# A target elastic constant C44 among crystals of space group I4/mmm that contain nitrogen

We want to find, among 15 crystals of space group I4/mmm that contain nitrogen, a crystal whose elastic constant C44 is 147 GPa, allowing 4 GPa. The elastic constant C44 is calculated for one candidate after another with PET-OMat-S in UPET 0.3.1.

The following table lists the formation energy for each candidate, taken from earlier calculations.

```
candidate   formation energy (eV/atom)
Ti2Nb3N5                         -1.27
Hf2Nb2CrN5                       -1.17
ZrHf2CN2                         -1.56
Zr2Hf3N5                         -1.81
Nb2CrN3                          -0.77
YSc4N5                           -1.89
Hf2TiVN4                         -1.58
Th2BiN2                          -1.54
Ti4CN3                           -1.58
Zr4CN3                           -1.63
ZrHf4N5                          -1.81
Hf4CN3                           -1.65
Ta3Nb4N7                         -0.98
Sc5In2N7                         -1.30
HfTi6N7                          -1.77
```

For crystals of space group I4/mmm that contain nitrogen, earlier results suggest that where the formation energy is higher, the elastic constant C44 is mostly lower. That points us toward the next candidate.

First we calculate Hf4CN3 and obtain 131 GPa. The result falls short of the target. Next comes HfTi6N7, with a lower formation energy of -1.77 eV/atom, and it gives 128 GPa. HfTi6N7 did not behave as the rule of thumb predicts, since its result moved away from the target. So the formation energy is not everything, and we continue. Since the value is too low, we pick a candidate with a lower formation energy. That is Zr2Hf3N5, at -1.81 eV/atom, which yields 102 GPa. The result for Zr2Hf3N5 went against the rule of thumb, away from the target. This shows the formation energy is not the whole story, and the search continues. Since the value is too low, we pick a candidate with a lower formation energy. That is YSc4N5, at -1.89 eV/atom, which yields 147 GPa. That matches the target of 147 GPa, so this crystal is the one sought.